At which pressure does the lattice parameter c of Si2Ge3Sn (P3m1) reach 10.0564 Å, within 0.0070 Å? Calculations with PBE in CP2K 2026.2 answer this. The settings available for runs are 0, 1, 2 and 3 GPa, and no others.

A run at 0 GPa comes first. It gives 10.1050 Å.

So far the result is too high. Since pressure usually shortens the lattice parameters, the next run uses 2 GPa. The result is 10.0063 Å.

A straight line through the two latest points suggests 1.0 GPa. Running at 1 GPa, as close as the settings allow, gives 10.0534 Å.

This is close enough to the target of 10.0564 Å. The search is complete.